### Locating a desired effective electron mass among crystals of three elements

We sought, among 12 crystals of three elements, one with an effective electron mass of 0.33 mₑ, within 0.03 mₑ. The effective electron mass was calculated for one candidate at a time, using mBJ in VASP. The crystal structures used here had previously been relaxed with PBEsol.

As a starting point, the following table gives the minimum direct gap of each candidate from earlier calculations.

\begin{tabular}{lr}
\hline
candidate & minimum direct gap (eV) \\
\hline
Ga2InP3 (R3) & 1.94 \\
Hf2GeO6 (C2) & 6.23 \\
GaCuO2 (P6\_3/mmc) & 2.56 \\
SnC2O6 (C2) & 5.03 \\
In2Cd3O6 (R3m) & 1.79 \\
AlNO4 (P3\_221) & 7.97 \\
LiAuS2 (Pnnm) & 1.81 \\
BeCd2Se3 (I-4m2) & 2.32 \\
BaIF (P4/nmm) & 4.90 \\
MgIr2O4 (spinel) & 2.51 \\
LiAlS2 (P3m1) & 2.62 \\
Sr3SeO2 (P-3m1) & 3.52 \\
\hline
\end{tabular}

Earlier results for crystals of three elements show that those with a larger minimum direct gap mostly have a larger effective electron mass, and this trend guided the choice of candidates. For BaIF, the first candidate, the calculated effective electron mass is 0.53 mₑ. Being too high, the value calls for a smaller minimum direct gap. For Sr3SeO2, with 3.52 eV, the result is 0.52 mₑ. Next, BeCd2Se3 was chosen for its smaller minimum direct gap of 2.32 eV, since the previous value was too high. It yields 0.20 mₑ. From the last two results, a straight line meets the target at a minimum direct gap of roughly 2.81 eV. Among those left, LiAlS2 is nearest with 2.62 eV, and its result is 0.34 mₑ. With this result within the tolerance, the crystal meets the target of 0.33 mₑ, and no further candidates were examined.